Picking a crystal by its mean nearest-neighbour distance from among crystals that contain silver

Which of 9 crystals that contain silver has a mean nearest-neighbour distance of 2.32 Å, within 0.01 Å? I calculated the mean nearest-neighbour distance with r2SCAN0 in the unnamed code, one candidate at a time.

I started from the known mean atomic mass of each candidate:

| candidate | structure | mean atomic mass (u) |
|---|---|---|
| Zn2GaAgTe4 | I-42m | 102.3 |
| ZnCuAgSnS4 | I-4 | 60.5 |
| TiZnCuAgS4 | I-4 | 51.6 |
| GaAgHg2Te4 | I-42m | 136.1 |
| ZnCuAgSiS4 | I-4 | 49.1 |
| GaAgSe2 | P-4m2 | 83.9 |
| ZnAg2SnSe3S | Cm | 83.6 |
| Al2GaAg3Se6 | C2 | 76.8 |
| AlAgSe2 | P-4m2 | 73.2 |

Earlier results offer a useful hint for crystals that contain silver. Those with a higher mean atomic mass mostly also have a larger mean nearest-neighbour distance, so I chose with that in mind.

The first candidate is ZnCuAgSnS4, and its mean nearest-neighbour distance comes out as 2.36 Å.

That is too high, so next comes a crystal with a lower mean atomic mass: TiZnCuAgS4, with 51.6 u. It gives 2.32 Å.

With this, the search is over: this crystal is the one I was after.